# Finding the biaxial strain in the (0001) plane that gives In2AsN (R3m) a chosen volume per atom

For In2AsN (R3m), I searched for the biaxial strain in the (0001) plane that gives a volume per atom of 22.01 Å³ within 0.04 Å³, using calculations with PET-OMat-S in UPET. I could only run the calculations at -3, -2, -1 and 0 %.

At 0 %, where I began, the value came out as 22.31 Å³.

Because stretching a crystal usually gives it more volume, and my value was too high, I tried -2 % next and obtained 21.73 Å³.

Using the last two runs for a linear estimate, I expected the target at roughly -1.0 %. At -1 %, the closest setting I had, the result was 22.02 Å³.

That is close enough to the target of 22.01 Å³, and the search ended after three runs.

Here are all the runs described above, in the order in which I carried them out.

```
strain (%)	volume per atom (Å³)
0	22.31
-2	21.73
-1	22.02
```